### Searching among single layers for a wanted minimum direct gap

There are 10 single layers to choose from. The target is a minimum direct gap of 2.25 eV, with a tolerance of 0.10 eV. The candidates are calculated one after another with r2SCAN+D3(BJ)-ATM in the unnamed code.

For each candidate, the mean nearest-neighbour distance is already known from earlier work. The table shows these values.

| candidate | mean nearest-neighbour distance (Å) |
|---|---|
| Sn2O3 | 2.0706 |
| Li3AlGa2S6 | 2.3190 |
| GeBiTe3 | 2.6669 |
| AlN | 1.7912 |
| SnS2 | 2.5700 |
| V2Pd3S8 | 2.1730 |
| NbReMoS6 | 2.3993 |
| Y2Te2Se | 2.9753 |
| LuYCl6 | 2.5956 |
| HfTeS | 2.6585 |

Among single layers, a larger mean nearest-neighbour distance mostly goes with a smaller minimum direct gap. This is known from earlier results. It helps us choose the next candidate. The search begins with AlN. Its minimum direct gap is 4.16 eV. Since the value is too high, the search moves to a larger mean nearest-neighbour distance. The next candidate is Li3AlGa2S6, with 2.3190 Å. It gives 3.26 eV. A straight line through the last two results puts the target at a mean nearest-neighbour distance of about 2.9113 Å. Of the remaining candidates, Y2Te2Se comes nearest, with 2.9753 Å. It gives 1.98 eV. The value lies below the target. A crystal with a smaller mean nearest-neighbour distance is therefore next. This is GeBiTe3, at 2.6669 Å. The result is 1.72 eV. For GeBiTe3, the value went further from the target. This does not fit the rule of thumb. The mean nearest-neighbour distance alone does not decide the result. I continued the search. Since the value is too low, the search moves to a smaller mean nearest-neighbour distance. The next candidate is SnS2, with 2.5700 Å. It gives 2.22 eV. The result lies within the tolerance. This crystal is the answer, found after five runs.